A crystal with a band gap of 1.15 eV within 0.20 eV is sought among 12 crystals of space group I-4. The calculations, performed one candidate at a time, employ PBEsol in VASP.

Earlier calculations provide the mean nearest-neighbour distance for every candidate, as summarised in the following table.

| candidate | mean nearest-neighbour distance (Å) |
|---|---|
| ZrTi2SnO8 | 1.895 |
| MgSO4 | 1.553 |
| AlGaAu2Se4 | 2.461 |
| BPSe4 | 2.086 |
| CuAgHgGeS4 | 2.325 |
| LiSnBO4 | 1.619 |
| AlGaAg2S4 | 2.327 |
| Ga4InAsP4 | 2.382 |
| Ga4InN5 | 1.967 |
| AlPO4 | 1.568 |
| MgAg2SnSe4 | 2.577 |
| Zn2InPN4 | 1.817 |

For crystals of space group I-4, prior data suggest that the mean nearest-neighbour distance and the band gap move in opposite directions: a larger mean nearest-neighbour distance mostly coincides with a smaller band gap. This relation is used to guide the search.

1. The search starts with BPSe4, which gives 0.91 eV.
2. With the result too low, Ga4InN5 is selected for its smaller mean nearest-neighbour distance (1.967 Å). Its calculated value is 1.15 eV.

Its result meets the target of 1.15 eV, so this is the crystal that was looked for.